### Locating the biaxial strain in the (010) plane at which Ni3Mo (Pmmn) reaches the wanted density of states near the Fermi level

At which biaxial strain in the (010) plane does the density of states near the Fermi level of Ni3Mo (Pmmn) come to 0.859 states/eV per atom, within 0.010 states/eV per atom? We answer this with SOGGA11 runs in VASP. The structures come from an earlier relaxation with r2SCAN, a different method from the one used here. The setup allows runs at -2.4, -1.2, 0, +1.2 and +2.4 % and at no other settings.

We begin with 0 %, which yields 0.817 states/eV per atom. That is too low, and one run does not show which way to go. A second run at −2.4 % gives 0.988 states/eV per atom. The runs at −2.4 % and 0 % enclose the target. At −1.2 %, between the two, we obtain 0.890 states/eV per atom. The available settings offer no match. −1.2 % and 0 % are neighbours whose results enclose 0.859 states/eV per atom, and both miss it by more than the tolerance. The nearest is −1.2 %, which gives 0.890 states/eV per atom, and a straight line between the results crosses the target near −0.7 %.